For Cd2Hg2Te3S (Pm), we look for the biaxial strain in the (100) plane at which the volume per atom comes to 30.556 Å³, within 0.030 Å³. Each run is a calculation with PET-OMAD-S+D3(BJ) in UPET. Calculations are available only at the following settings: -2.4, -1.2, 0, +1.2 and +2.4 %.

We start at 0 % and obtain 30.725 Å³. The value so far is too high. Since stretching a crystal usually gives it more volume, the next setting should lie on the side this indicates, so we try -2.4 %. It gives 30.318 Å³. A linear estimate from the last two runs puts the target at about -1.0 %. The nearest setting we can use is -1.2 %, and it gives 30.544 Å³. The result lies within the tolerance, so no further runs are needed.